# Screening films that contain gallium by ionisation energy

Which of 15 films that contain gallium has an ionisation energy of 4.65 eV, within 0.09 eV? Candidates are calculated one by one with r2SCAN+D4 in the unnamed plane-wave code. For each candidate, mean nearest-neighbour distance is already known from earlier calculations:

| candidate | crystal structure | film | mean nearest-neighbour distance (Å) |
|---|---|---|---|
| Ga5In10Sb4As11(11-20) | – | 11 Å, Sb at the surface | 2.5593 |
| Ga2O3(11-20) | R-3 | 7.6 Å | 1.8351 |
| Ga2AgAsSe2(100) | I-4m2 | 8.0 Å | 2.4256 |
| Al2Ga2SiO8(001) | C2/m | 7.5 Å | 1.7845 |
| GaAlAs2(11-20) | P3m1 | 12.0 Å | 2.4239 |
| Ga3AlN4(010) | C2/m | 7.5 Å | 1.9928 |
| AgGaS2(110) | I-42d | 6.1 Å | 2.2802 |
| GaCuO2(11-20) | R-3m | 5.9 Å | 1.8486 |
| Zn2GaNO2(100) | Cmc2_1 | 4.8 Å | 1.8949 |
| GaSb(110) | zinc blende | 11.0 Å | 2.6314 |
| GaIn2As3(11-20) | – | 11 Å, As at the surface | 2.5439 |
| Ga4CdBi4S(010) | R3m | 4.4 Å | 2.5901 |
| AlGaIn2P4(010) | Cm | 10.1 Å | 2.3902 |
| Ga5AsP3N(100) | Imm2 | 3.8 Å | 2.1737 |
| AlGaAsP(010) | Cm | 11.8 Å | 2.3619 |

For films that contain gallium, a larger mean nearest-neighbour distance has mostly gone with a lower ionisation energy in earlier results. That trend steers the selection.

Ga3AlN4(010) is run first and gives 4.78 eV.

The result is above target, so Ga5AsP3N(100), with a larger mean nearest-neighbour distance of 2.1737 Å, is next. It gives 5.18 eV.

Against expectation, Ga5AsP3N(100) lands further from the target. So mean nearest-neighbour distance is not the only factor. Result too high. Next candidate AlGaAsP(010), mean nearest-neighbour distance 2.3619 Å, larger than before. Result 5.57 eV.

AlGaAsP(010) breaks the rule of thumb. Other factors besides mean nearest-neighbour distance matter here. Result too high. Next candidate GaSb(110), mean nearest-neighbour distance 2.6314 Å, larger than before. Result 4.68 eV.

This crystal meets the target within tolerance. The search stops here.